## Finding the biaxial strain in the (001) plane that gives C (diamond) a target phonon-limited electron mobility at 300 K normal to the strained plane

Calculations with PBEsol in Quantum ESPRESSO 7.5 are used to find out at which biaxial strain in the (001) plane the phonon-limited electron mobility at 300 K normal to the strained plane of C (diamond) equals 2790.8 cm²/(V s), to within 20.0 cm²/(V s). The mobility also draws on other calculations: HSE06 bands from VASP, and GGA electron–phonon couplings from Quantum ESPRESSO. No run can be made at settings other than -2.25, -1.5, -0.75 and 0 %.

Starting at 0 %, the calculation returns 1905.1 cm²/(V s). The first run used the setting at one end of the available range, and its result was too low. Only settings on one side of it remain, so the next run uses -1.5 %, which gives 2745.2 cm²/(V s). The change was in the right direction but too small. Moving further, to -2.25 %, gives 2800.1 cm²/(V s). This value matches 2790.8 cm²/(V s) within the tolerance, which ends the search.

Each run mentioned above is summarised in the table that follows, in the order it was made.

```
strain (%)	phonon-limited electron mobility at 300 K normal to the strained plane (cm²/(V s))
0	1905.1
-1.5	2745.2
-2.25	2800.1
```